Tuning the mean nearest-neighbour distance of HfTi4N5 (I4/m) by strain along [100] under uniaxial stress

At which strain along [100] under uniaxial stress does the mean nearest-neighbour distance of HfTi4N5 (I4/m) come to 2.1082 Å, within 0.0010 Å? We answer this with PBE calculations in VASP. Runs are available at -2.4, -1.6, -0.8 and 0 % and at no other setting.

At 0 %, the first calculation yields 2.1128 Å. It is known that stretching a crystal usually moves its atoms apart. As the present result is too high, the search continues with -0.8 % and finds 2.1080 Å.

This is within the tolerance, so the search ends. From an interpolation between the runs, we estimate that -0.767 % gives exactly 2.1082 Å.